Searching among crystals of three elements for a target effective hole mass

We want a crystal with an effective hole mass of 2.76 mₑ, within 0.10 mₑ, from a list of 9 crystals of three elements. Method: PBE, program: Quantum ESPRESSO, one candidate per run. Before these calculations, all structures had been relaxed with PBEsol.

The table below gives the band gap of each candidate, taken from earlier calculations.

```
candidate  structure  band gap (eV)
Zn4PbSe5         R3m            0.7
Zn4SeS3           Pm            1.9
Li8HfO6          R-3            5.6
YAl2N3        Cmc2_1            2.3
CaPbF4          R-3m            4.6
Si2N2O        Cmc2_1            5.1
YAlO3           R-3c            5.1
AlBP2          P-4m2            0.5
Al6P5N          P31m            1.5
```

Earlier work on crystals of three elements suggests a rule of thumb: where the band gap is larger, the effective hole mass is mostly larger too. We follow it here.

CaPbF4 goes first and gives 4.65 mₑ.

The last result is above the target, so the search moves to a smaller band gap. Al6P5N, with 1.5 eV, gives 0.43 mₑ.

That falls short. Trying a larger band gap with YAl2N3 (2.3 eV) gives 1.29 mₑ.

After three runs, the search ends without a suitable crystal. By the guiding rule and what we've computed, its band gap should lie between 2.3 eV and 4.6 eV. No untried candidate does. The best we got was 1.29 mₑ, for YAl2N3.